What share of Sn replaced by Mg puts the mean nearest-neighbour distance of Sn3PbO4 (I4mm) at 2.073 Å? Within 0.008 Å is good enough. We try settings one by one with PBE+D3(BJ) in VASP. Runs are possible at 0, 33.3, 66.7 and 100 %. That's the full list.

At 100 %, the result is 2.035 Å. That's our starting point. The first run used the extreme setting. Its value came out too low. That leaves one direction. We try 33.3 % and get 2.097 Å.

A linear estimate from the last two runs says about 59 %. Closest available is 66.7 %. It gives 2.078 Å. Close enough to 2.073 Å. We can stop.